Step by step: matching a target electron affinity among films that contain chlorine

Which of these 14 films that contain chlorine has an electron affinity of 1.86 eV, to within 0.10 eV? To find out, we calculate the electron affinity for one candidate at a time, using PBE in the unnamed plane-wave code.

The table below lists the band gap of each candidate, known from earlier calculations.

| candidate | crystal structure | film | band gap (eV) |
|---|---|---|---|
| Tl2SnCl6(111) | Fm-3m | 11.9 Å | 2.619 |
| RbKCl2(110) | P4/mmm | 19.7 Å | 4.766 |
| Li2ClF(11-20) | P3m1 | 14.2 Å | 5.450 |
| KCl(110) | – | 11 Å, K at the surface | 4.294 |
| CsKPtBr3Cl3(11-20) | R3m | 3.7 Å | 2.027 |
| NaCuCl2(11-20) | P3m1 | 6.1 Å | 2.205 |
| Sr3Hg2PbCl12(11-20) | – | 8 Å, Hg at the surface | 2.318 |
| K3Na2Cl5(110) | – | 11 Å, Na at the surface | 3.902 |
| Na3ScCl6(010) | P2_1/c | 7.2 Å | 3.657 |
| Cs2BrCl(10-10) | R-3m | 7.4 Å | 3.624 |
| Cs5I2Cl3(110) | – | 14 Å, I at the surface | 3.208 |
| Na4MgTe2Cl2(100) | I4/mmm | 5.9 Å | 2.028 |
| SrClF(100) | P4/nmm | 4.2 Å | 5.636 |
| Sr3Ca2PbCl12(11-20) | – | 8 Å, Ca at the surface | 3.975 |

When we choose among the candidates, a pattern from earlier results helps. In films that contain chlorine, those with a larger band gap mostly have a smaller electron affinity. Our first choice is NaCuCl2(11-20), and the calculation gives 2.61 eV. Since the value exceeds the target, the next candidate should have a larger band gap. The calculation for Cs5I2Cl3(110), whose band gap is 3.208 eV, gives 1.84 eV. This matches the target of 1.86 eV, so this crystal is the one we were looking for. The search took two runs.